Finding a crystal with a given work function among films that contain aluminium

We had 9 films that contain aluminium and wanted one with a work function of 2.932 eV, give or take 0.030 eV. Each candidate took its own PBE calculation in GPAW 26.7.0, one after the other. The table below gave the mean nearest-neighbour distance for every candidate, taken from earlier calculations.

```
candidate         crystal structure                     film  mean nearest-neighbour distance (Å)
Al2Ni(001)                     Immm                   12.0 Å                                2.563
Al2Co(001)                     P2/m                   19.0 Å                                2.492
Al2Ru(100)                   I4/mmm                    6.3 Å                                2.551
LiAl2Ni(110)                Heusler                    8.3 Å                                2.524
Mg2Al5Ni7(110)                    –  14 Å, Mg at the surface                                2.473
TaAlCoRu(110)                  P4mm                    4.4 Å                                2.485
Al6Cd2Ge(100)                     –   9 Å, Ge at the surface                                2.766
Ba6AlGa2As3(010)                  –   8 Å, Ga at the surface                                3.024
TiAlAs(010)                    Fdd2                   11.1 Å                                2.627
```

Among films that contain aluminium, earlier results showed a larger mean nearest-neighbour distance mostly going with a smaller work function, and that guided which candidate we picked. The search began with TiAlAs(010), at 3.826 eV. It was too high, so we went for a crystal with a larger mean nearest-neighbour distance. That was Ba6AlGa2As3(010), at 3.024 Å, and it came out at 2.923 eV. That result met the target, and we were done after two runs.